Target lattice parameter a for Hf5SiN8 (R-3m): a search over pressure

The aim is to find the pressure at which Hf5SiN8 (R-3m) has a lattice parameter a of 6.272 Å, to within 0.006 Å. I use MACE-MPA-0 in MACE 0.3.16. Available settings: 0, 5, 10 and 15 GPa. Calculations at other settings are not possible.

Run one, at 0 GPa: 6.359 Å. The value so far is too high. Since pressure usually shortens the lattice parameters, I moved to 10 GPa, which gives 6.276 Å. This result lies within the tolerance of the target, and I stop after two runs.